The aim was to find, among 9 crystals that contain calcium, one whose effective hole mass is 2.0 mₑ to within 0.2 mₑ, calculating candidates one after another with PBE+D3(BJ) in SIESTA 5.4.2.

Earlier calculations give the minimum direct gap of each candidate, listed below.

```
candidate  structure  minimum direct gap (eV)
CaAlF5          C2/c                     7.12
CaH2            Pnma                     3.78
CaZn3O4        P-43m                     1.64
CaCdSi2O6       C2/c                     3.77
Ca2BeF6         Immm                     6.20
CaMg2Bi2       P-3m1                     0.61
CaMg3H8         Immm                     3.37
CaZn6CdS8      P-42m                     2.13
CaPbF4          R-3m                     4.94
```

For crystals that contain calcium, earlier results show a larger effective hole mass mostly where the minimum direct gap is larger, so this trend guides the search.

A first calculation for CaMg2Bi2 yields an effective hole mass of 0.1 mₑ. As this falls short of the target, we moved to CaZn6CdS8, a crystal with a larger minimum direct gap (2.13 eV), which gives 0.5 mₑ. The value is below the target, and the next candidate therefore has a larger minimum direct gap. For CaH2, with 3.78 eV, the result is 1.9 mₑ. This lies within the tolerance around the target of 2.0 mₑ, so this crystal is the one sought, found after three runs.